We are looking for a crystal with a band gap of 0.39 eV, within 0.06 eV, among 12 crystals that contain phosphorus. The band gap of each candidate is calculated with PBE in VASP, one by one.

Here is the known mean atomic mass for each candidate:

```
candidate   structure  mean atomic mass (u)
AlGa2P3         I-4m2                 43.23
K2Ta2P3Cl3       Amm2                 63.94
Al7As6P          Imm2                 47.81
LuAuPF            R3m                105.48
AlIn3As2P2         Cm                 72.90
ZrWP2O2            Cm                 61.50
Zn3Hg3P4        P-43m                 92.18
B2SbP           P-4m2                 43.59
Al2B3PN4         Imm2                 17.34
Ga3In2P5         Imm2                 59.37
Ga3Sb2P5          R3m                 60.76
Ta3Nb3P2C4        R32                 77.63
```

Among crystals that contain phosphorus, a higher mean atomic mass has mostly gone together with a smaller band gap in earlier results. That helps decide which candidate to try.

First up is Al2B3PN4, and its band gap is 0.95 eV.

That is too high, so the next pick has a higher mean atomic mass: B2SbP, at 43.59 u. It gives 0.56 eV.

A linear estimate from the last two results points to a mean atomic mass near 55.03 u. Of those still untested, Ga3In2P5 is closest at 59.37 u, and it comes out at 0.89 eV.

With Ga3In2P5, the value moved away from the target rather than toward it. The mean atomic mass is a guide, not the whole answer, so we carry on. Since the result is above target, Ta3Nb3P2C4 is chosen for its higher mean atomic mass of 77.63 u. It gives 0.00 eV.

The last two results, joined by a straight line, reach the target at a mean atomic mass of about 69.63 u. Among the remaining crystals, AlIn3As2P2 is nearest with 72.90 u, giving 0.36 eV.

With this result, the search is over: this is the crystal we wanted, found after five runs.